Screening crystals of three elements for a given minimum direct gap

This search runs through 10 crystals of three elements one at a time, calculating the minimum direct gap with PBEsol+D3(BJ) in SIESTA, until one gives 0.777 eV within 0.090 eV. Structural relaxation was done in advance, with PBEsol. Candidates, with their mean atomic mass as already known:

| candidate | mean atomic mass (u) |
|---|---|
| MgAl2C2 (P-3m1) | 20 |
| InAlN2 (Pna2_1) | 42 |
| GaB2Sb3 (Cc) | 76 |
| Li3Ag2F5 (Immm) | 33 |
| SiGeO4 (I4_1md) | 27 |
| Si3SnO8 (C2/m) | 28 |
| AlGaO3 (C2/m) | 29 |
| ZnCd3Se4 (Cm) | 90 |
| Mg2Zn3O5 (Cm) | 32 |
| Ga3InO6 (R3) | 42 |

The search is guided by earlier results for crystals of three elements, in which a higher mean atomic mass mostly came with a smaller minimum direct gap.

Run 1: Si3SnO8, with a minimum direct gap of 3.144 eV.

Above target, so the next candidate is ZnCd3Se4, with a higher mean atomic mass of 90 u. It gives 0.770 eV.

This matches 0.777 eV within the tolerance. The search ends here.